Aim: to find which of 12 sheets that contain sulfur has an electron affinity of 6.22 eV, within 0.06 eV. The electron affinity is calculated with rSCAN in VASP, one candidate at a time. No relaxation was performed at this stage. The structures had already been relaxed with PBEsol.

For each candidate, the band gap is already available from previous calculations, as follows.

| candidate | band gap (eV) |
|---|---|
| WMoS4 | 1.932 |
| NbReW2S8 | 1.183 |
| Zr3Se2S4 | 0.994 |
| Hf3Se2S4 | 1.144 |
| NbReMo2S8 | 1.247 |
| NbReWMoS8 | 1.242 |
| HfSnS4 | 0.650 |
| PtSnS4 | 1.480 |
| As2S3 | 2.252 |
| WMo2Se2S4 | 1.848 |
| GaS | 3.014 |
| WMo2Te2S4 | 1.622 |

Within sheets that contain sulfur, the band gap and the electron affinity have so far tended to move in opposite directions, those with a larger band gap mostly having a smaller electron affinity. This informs the selection. The calculation of NbReWMoS8, as first candidate, yields 4.57 eV. This is too low, so a crystal with a smaller band gap is taken next: HfSnS4, with 0.650 eV. It gives 6.26 eV. This crystal is therefore the one sought, and no further candidates are examined.